We want to find the pressure at which the lattice parameter b of H2C6S2I2O (P-1) comes to 6.935 Å, to within 0.030 Å, using r2SCAN+D3(BJ)-ATM calculations in the unnamed code. The calculations can be done at 0, 1.5, 3 and 4.5 GPa and at no other settings.

The first run, at 0 GPa, gives 7.553 Å.

Our current value was too high. Physics helps here: pressure usually shortens the lattice parameters. That fixes the side of the next setting, 3 GPa, and the run there gave 7.071 Å.

Taking a straight line through the last two runs, we expect the target near 3.8 GPa. The run at 4.5 GPa, the nearest setting available, gives 6.930 Å.

That result falls inside the tolerance, and the search ends after three runs.